## Finding the biaxial strain in the (001) plane at which ZrHfO4 (I4_1/a) reaches a target volume per atom

To find out at which biaxial strain in the (001) plane the volume per atom of ZrHfO4 (I4_1/a) equals 11.689 Å³ to within 0.040 Å³, a series of PET-OMat-S calculations was run in UPET. Only the settings 0, +1, +2 and +3 % were available for the runs.

At 0 %, the first calculation gives 11.399 Å³. It is known that stretching a crystal usually gives it more volume. As the current value was too low, this pointed towards +2 %, and that run returned 11.769 Å³. Since the results at 0 % and +2 % lie on either side of the target, the next step is +1 %, which lies between them and gives 11.582 Å³. Neither +1 % nor +2 % meets the tolerance, although the target of 11.689 Å³ lies between their results and the two settings are neighbours. The closest result is 11.769 Å³, from +2 %. Drawing a straight line between both results gives about +1.6 % for the target.